# SnSe2 (CdI2 type): adjusting strain along [0001] under uniaxial stress to reach a set volume per atom

At what strain along [0001] under uniaxial stress does SnSe2 (CdI2 type) have a volume per atom of 26.53 Å³, within 0.03 Å³? r2SCAN+D3(BJ) runs in VASP 6.6.1 are used to find out. The available settings are -1, 0, +1 and +2 %, and nothing in between can be run.

At 0 %, the first result is 26.29 Å³. Because stretching a crystal usually gives it more volume, a value that is too low calls for a move toward +2 %. There the result is 26.73 Å³. A straight line through the last two runs reaches the target near +1.1 %. The nearest available setting is +1 %, which gives 26.51 Å³. Close enough to 26.53 Å³. The search stops after three runs.